The task is to find which of 9 crystals of space group P4/mmm that contain fluorine has a linear thermal expansion coefficient at 300 K of 19.32 ×10⁻⁶/K, to within 0.90 ×10⁻⁶/K. Calculations with PET-OMAD-S in UPET 0.3.1 give the linear thermal expansion coefficient at 300 K of one candidate at a time.

For each candidate, earlier calculations already provide the shear modulus. The following table summarises these values.

```
candidate  shear modulus (GPa)
Na2HF                    26.86
SrCaF4                   38.43
CsRbF2                   12.66
BaSrF4                   26.82
K2HF                     13.91
CaCdF4                   33.99
CaPbF4                   29.31
SrPbF4                   24.97
RbKF2                    15.91
```

For crystals of space group P4/mmm that contain fluorine, earlier results link a higher shear modulus to a smaller linear thermal expansion coefficient at 300 K in most cases, and the search relies on this link.

First in line is K2HF, with a calculated linear thermal expansion coefficient at 300 K of 38.34 ×10⁻⁶/K.

To bring the result down, the next candidate is CaPbF4, whose shear modulus of 29.31 GPa is higher. It gives 23.89 ×10⁻⁶/K.

The linear estimate from the two latest results points to a shear modulus near 34.18 GPa. The closest remaining candidate is CaCdF4, at 33.99 GPa, which yields 18.55 ×10⁻⁶/K.

This meets the target of 19.32 ×10⁻⁶/K, so this crystal is the one sought.